Here the volume per atom of Ti2N (I4_1/amd) should come out at 12.57 Å³, within 0.01 Å³. The unknown is the biaxial strain in the (100) plane. We search for it with PBE runs in CP2K. We can only run the calculations at -1.5, -1, -0.5 and 0 %.

The first run is at -0.5 %. It gives 12.66 Å³.

The current value is too high. It is known that stretching a crystal usually gives it more volume. This points towards -1.5 %, which gives 12.49 Å³.

From the last two runs, a linear estimate gives roughly -1.03 %. The closest setting we can use is -1 %. There the value is 12.57 Å³.

That lies within the tolerance. The search is complete after three runs.